## Finding the strain along [11-20] under uniaxial stress that gives Bi2S3 (R-3m) the wanted band gap

At which strain along [11-20] under uniaxial stress does the band gap of Bi2S3 (R-3m) reach 0.35 eV, within 0.01 eV? To answer this, we ran LDA calculations in VASP 6.6.1. The crystal structures were relaxed with PBE+D3(BJ) before these calculations. We only have calculations at -2, -1, 0, +1 and +2 %, so those are the settings to choose from.

The search begins at 0 %, with a result of 0.41 eV. This is too high. A single run can't tell us which way to move, so the next run is at +2 %, giving 0.35 eV. It is within the tolerance, so the search is done after two runs.